### Searching for a wanted band gap across crystals of three elements

We have 15 crystals of three elements, and we want to find one with a band gap of 5.020 eV, within 0.200 eV. The band gap is calculated with AM05 in Quantum ESPRESSO 7.5, one candidate at a time. The crystal structures used here were relaxed beforehand with a different method, PBEsol. We already know the mean atomic mass of every candidate. It is shown in the table below.

| candidate | mean atomic mass (u) |
|---|---|
| CaCO3 (R-3c) | 20 |
| MgSiN2 (Pna2_1) | 20 |
| HfCrSb2 (P-3m1) | 119 |
| WMoO6 (Pmm2) | 47 |
| Al2GaSb3 (Imm2) | 81 |
| Ga2CdSe4 (I-4) | 81 |
| CoCuPt2 (R3m) | 128 |
| CrFeTe2 (P-3m1) | 91 |
| PtIrSi (Pm) | 138 |
| Hf3Ge3N8 (Pm) | 62 |
| Cd3Pd3Bi2 (Pm) | 134 |
| TaCrO4 (Cmmm) | 49 |
| LiAsSe2 (Cm) | 60 |
| LuYO3 (I4/mcm) | 62 |
| MgPbO2 (P4/nmm) | 66 |

Let us use what is already known about crystals of three elements. For these crystals, earlier results show that a higher mean atomic mass mostly comes with a smaller band gap, and this helps us decide which candidate to try.

We begin the search with MgPbO2. The result is 1.847 eV. Since the value is too low, a crystal with a lower mean atomic mass is chosen next. This is CaCO3, with 20 u, and it gives 5.054 eV. This matches the target of 5.020 eV, so this crystal is the one we were looking for. The search took two runs.